The question is at which pressure the volume per atom of LiMgIn2 (F-43m) reaches 21.175 Å³, within 0.100 Å³. This can be answered with calculations using PET-OMAD-S in UPET 0.3.1. The set of settings is fixed at 0, 1.5, 3 and 6 GPa, and runs outside that set are not possible.

At 0 GPa the result is 22.023 Å³. So far the result is too high, and because pressure lowers the volume per atom, the search moves to 3 GPa. That run gives 20.449 Å³. The linear estimate from the last two runs is about 1.6 GPa. The nearest setting I can use is 1.5 GPa, and it gives 21.156 Å³. That is within tolerance of the target, so the search stops here.